Which of 8 crystals that contain tungsten has a minimum direct gap of 1.2 eV, within 0.1 eV? We answer this by calculating one candidate at a time with r2SCAN+rVV10 in VASP. We took the crystal structures from an earlier relaxation with PBE+D3(BJ). The table below lists the mean atomic mass of each candidate, which is already known.

| candidate | mean atomic mass (u) |
|---|---|
| Cu2WSe2S2 (Fmm2) | 76.14 |
| W3MoS8 (Imm2) | 75.33 |
| WMoSe4 (P-6m2) | 99.28 |
| WMoSe2S2 (R3m) | 83.64 |
| W2TeSe3 (P2_1/m) | 122.03 |
| WMoTe2Se2 (P3m1) | 115.49 |
| WMo3S8 (Imm2) | 60.68 |
| WSe2 (R3m) | 113.93 |

To guide the choice, we rely on a trend seen in earlier results for crystals that contain tungsten: where the mean atomic mass is higher, the minimum direct gap is mostly smaller.

For WMo3S8, the first candidate, the minimum direct gap is 1.6 eV. The result is above the target. We therefore choose a candidate with a higher mean atomic mass, namely WMoSe4 (99.28 u), and obtain 1.4 eV. That is too high, so a crystal with a higher mean atomic mass is next: W2TeSe3, with a mean atomic mass of 122.03 u. It gives 1.1 eV. That meets the target of 1.2 eV, so the search stops with this crystal.